### Finding the share of Zn replaced by Mg that gives Zn4SeS3 (Pmm2) a target volume per atom

At what share of Zn replaced by Mg does Zn4SeS3 (Pmm2) reach a volume per atom of 20.353 Å³, to within 0.200 Å³? Calculations with PBEsol in GPAW can settle this. Only the following settings are available for the runs: 0, 25, 50 and 75 %.

At 75 % the result is 22.470 Å³. Too high on the first try, and that try was already at one end of the range. So the remaining candidates all lie on one side, and the next run uses 25 %, giving 20.784 Å³. Right direction, not far enough yet. The run at 0 % gives 19.964 Å³. Between 0 % and 25 % the result passes through 20.353 Å³, yet both land outside the tolerance. There is no setting in between to try. Of the two, 0 % comes closer, giving 19.964 Å³. Interpolating linearly, the target would be reached at roughly 12 %.